### Locating a given shear modulus among crystals that contain niobium

A search was made among 15 crystals that contain niobium for a shear modulus of 110.4 GPa, within 5.0 GPa, with each candidate calculated in turn using PET-OMat-S in UPET 0.3.1. The table below gives the formation energy of every candidate, as known from previous calculations.

| candidate | structure | formation energy (eV/atom) |
|---|---|---|
| TaNb4W8Mo | Amm2 | -0.05 |
| ZrNbSi4 | F222 | -0.53 |
| Ta2Nb2Sb3As4P | Cm | -0.31 |
| ZrNb2CN2 | Imm2 | -1.08 |
| NbW | CsCl type | -0.01 |
| Nb3Co6PtW3 | Cm | -0.14 |
| Nb5CrGa2 | P-4m2 | -0.10 |
| Ta2Nb2VN5 | P-6m2 | -1.15 |
| ZrNbW2N4 | Pmm2 | -0.76 |
| TiTa3Nb2C3 | Cm | -0.60 |
| TaNbSbAs2P | Cm | -0.38 |
| HfNbW2Si4 | Pmm2 | -0.21 |
| NbVW2Si4Ge4 | Pmma | -0.20 |
| ZrNb2MoN4 | P2/m | -0.91 |
| Nb4CN3 | P3m1 | -0.81 |

Earlier results for crystals that contain niobium showed that those with a higher formation energy mostly had a lower shear modulus, and this guided the choice of candidates.

The first calculation, for NbW, yielded 56.1 GPa. As the value fell short of the target, the next candidate was ZrNbSi4, whose formation energy was lower at -0.53 eV/atom. The result was 110.6 GPa. This crystal satisfied the requirement of 110.4 GPa, and the search closed after two runs.